The task is to locate the share of Br replaced by I at which BiBrO (Pnma) reaches a volume per atom of 25.54 Å³, with a tolerance of 0.20 Å³. Calculations were done with r2SCAN in the unnamed plane-wave code. Only the following settings can be checked: 0, 25, 50, 75 and 100 %.

The first run, at 0 %, gives 22.44 Å³. Run one was made at the end of the range and returned too low a value. That leaves settings on one side only. 25 % comes next and gives 23.45 Å³. Drawing a straight line through the last two results puts the target near 77 %. At 75 %, the nearest setting available, the result is 25.54 Å³. That is within tolerance of the target, so the search stops here.